Exercise: at which biaxial strain in its plane does the electron affinity of MgAl2H8 (single layer) reach 2.81 eV, within 0.01 eV? We answer this with r2SCAN calculations in GPAW 26.7.0. Consider only 0, +0.5, +1 and +1.5 %, since runs at any other setting are not possible here.

At 0 %, the calculation yields 2.76 eV. At the outermost setting the value is too low. The remaining candidates all lie on one side, and the next is +0.5 %. This run gives 2.81 eV. Since this agrees with the target 2.81 eV within the tolerance, the search stops here.